We seek the biaxial strain in the (001) plane at which WTe2 (Pmn2_1) attains a mean nearest-neighbour distance of 2.7292 Å to within 0.0010 Å, determining it through r2SCAN+D3(BJ) calculations in VASP. Calculations are available only at -3.6, -2.4, -1.2 and 0 %, so the answer has to be drawn from these settings.

Starting at 0 %, one obtains 2.7430 Å. The result so far was too high, and since stretching a crystal usually moves its atoms apart, the next run used -2.4 %, which gave 2.7295 Å. As this result falls within the tolerance around the target of 2.7292 Å, the search stopped at this point.